A crystal with an electron affinity of 4.019 eV within 0.050 eV is sought among 10 films with (010) faces. The calculations, performed one candidate at a time, employ r2SCAN in GPAW. Prior to these calculations, all structures had been relaxed using PBE. Earlier calculations provide the band gap for every candidate, as summarised in the following table.

| candidate | crystal structure | film | band gap (eV) |
|---|---|---|---|
| Ga3As2P(010) | Imm2 | 6.0 Å | 0.7 |
| Ga5SbAs4(010) | Cm | 8.3 Å | 1.4 |
| Li2ZrO3(010) | C2/c | 13.6 Å | 3.4 |
| GaInS3(010) | Cm | 7.7 Å | 2.3 |
| Cu2SnS3(010) | Cc | 5.8 Å | 0.2 |
| AlIn4As5(010) | Cm | 8.6 Å | 1.3 |
| AlGaSbAs(010) | Cm | 4.2 Å | 1.9 |
| LiBC5(010) | Amm2 | 11.5 Å | 0.3 |
| Ga4SbAs2P(010) | Cm | 8.2 Å | 1.3 |
| AlGa2N3(010) | Imm2 | 9.5 Å | 2.4 |

As earlier results for films with (010) faces show, candidates whose band gap is larger usually have an electron affinity that is smaller. The search is steered by this trend.

For the first candidate, Ga5SbAs4(010), the calculation yields 3.776 eV.

With the result too low, AlIn4As5(010) is selected for its smaller band gap (1.3 eV). Its calculated value is 3.984 eV.

With this result, the desired crystal has been found after two runs in total.